We look among 16 crystals that contain rhenium for one with a density of states near the Fermi level of 0.168 states/eV per atom, within 0.040 states/eV per atom. The candidates are calculated one after the other with PBE, using Quantum ESPRESSO 7.5. The calculations use structures that had previously been relaxed with PBEsol.

As a guide, the table below shows the mean atomic mass of each candidate, known beforehand.

```
candidate              mean atomic mass (u)
ScTaZnRe (F-43m)                     119.37
Cd2ReC2 (Imm2)                        87.01
NiReP (half-Heusler)                  91.96
NiReGe (half-Heusler)                105.84
ReMoO6 (P4mm)                         47.27
CoRe6Mo (P-6m2)                      159.02
MnAl2ReSn2 (P-4m2)                    88.76
Re3As2S3 (P-62m)                     100.58
NiReBi (half-Heusler)                151.29
Fe3Pt2Re3 (Amm2)                     139.54
Re2W5 (C2/m)                         184.52
ReWO6 (P4/mmm)                        58.26
ReW2 (Fmmm)                          184.63
Fe2ReSi (Heusler)                     81.50
CoReSi2 (P2_1)                        75.33
MnAl2RePb2 (P-4m2)                   118.25
```

The choice is guided by earlier results for crystals that contain rhenium, in which those with a higher mean atomic mass mostly have a higher density of states near the Fermi level as well.

For the first candidate, MnAl2RePb2, the density of states near the Fermi level comes out at 0.363 states/eV per atom.

Since the value exceeds the target, the next candidate should have a lower mean atomic mass. This is NiReP, at 91.96 u, which yields 1.039 states/eV per atom.

Here the rule of thumb fails, as NiReP is further from the target. Since mean atomic mass is not all that counts, we proceed with the search. As the result lies above the target, the next choice is ReMoO6, with a lower mean atomic mass of 47.27 u. It gives 0.167 states/eV per atom.

This crystal is therefore the one we were looking for, and no further candidates need checking.